Which biaxial strain in the (001) plane gives BaSrZr2O6 (Cmcm) a volume per atom of 14.51 Å³, within 0.03 Å³? Calculations with PBE in Quantum ESPRESSO will tell us. Our options for the calculation are -1.6, -0.8, 0, +0.8 and +1.6 %. Any answer has to be one of these.

Starting with 0 %, the result is 14.67 Å³. So far the result is too high. We know that stretching a crystal usually gives it more volume. That points us to -0.8 %, which comes out at 14.52 Å³. That is within the tolerance, so we stop.